To find at which biaxial strain in the (100) plane the mean nearest-neighbour distance of ZrS (P4/nmm) comes to 2.6134 Å, within 0.0004 Å, we ran calculations with r2SCAN in GPAW. Runs are possible at -1, 0, +1 and +2 % and at no other setting.

At 0 %, the first calculation gives 2.6164 Å.

The value so far is too high. Since stretching a crystal usually moves its atoms apart, the next run moves to -1 %, which gives 2.6134 Å.

That result is close enough to 2.6134 Å, and the search stops.